The aim is to find the biaxial strain in the (0001) plane at which the band gap of Na2Be3S4 (P-6m2) equals 2.280 eV to within 0.007 eV. I use PBEsol calculations carried out with Quantum ESPRESSO 7.5. The settings available to me were -1.2, 0, +1.2 and +2.4 %, and I have no results in between.

I start at 0 % and obtain 2.329 eV. The value lies above the target. With only one point I cannot tell the direction, so I try +2.4 % next and obtain 2.410 eV.

From a linear estimate based on the last two runs, I expect the target near -1.5 %. I run the closest available setting, -1.2 %, and obtain 2.279 eV. This is close enough to 2.280 eV to meet the tolerance, and I stopped there.